The task is to find, among 16 crystals that contain tungsten, one with a bulk modulus of 66 GPa, to within 1 GPa. Each candidate needs its own PBE+D3(BJ) calculation in VASP. Previous calculations supply the volume per atom of all candidates, listed below.

| candidate | structure | volume per atom (Å³) |
|---|---|---|
| WMoTe2S2 | Cm | 20.48 |
| WMoTe4 | Cm | 24.36 |
| WMoSe3S | Cm | 19.24 |
| WSeS | R3m | 18.51 |
| WMoSe2S2 | P3m1 | 18.49 |
| WS2 | P6_3/mmc | 17.41 |
| TaNbW2Se8 | P-6m2 | 20.56 |
| TaWSe3S | P3m1 | 19.94 |
| WSe2 | P6_3/mmc | 19.87 |
| WMo3S8 | Pmm2 | 17.30 |
| WO2 | R3m | 11.57 |
| TaWS4 | P-6m2 | 18.09 |
| W2TeS3 | Pmn2_1 | 19.17 |
| TaWSe2S2 | P-6m2 | 19.27 |
| WSeS | P-6m2 | 18.59 |
| W2TeSe3 | Pmc2_1 | 21.04 |

Past results for crystals that contain tungsten guide the search. In these crystals a larger volume per atom mostly means a lower bulk modulus.

The search begins with WMoSe2S2. The calculation yields a bulk modulus of 61 GPa. The result lies below the target. You move to a smaller volume per atom and pick WS2 (17.41 Å³), which yields 66 GPa. The value is close enough to 66 GPa, so this crystal is the answer.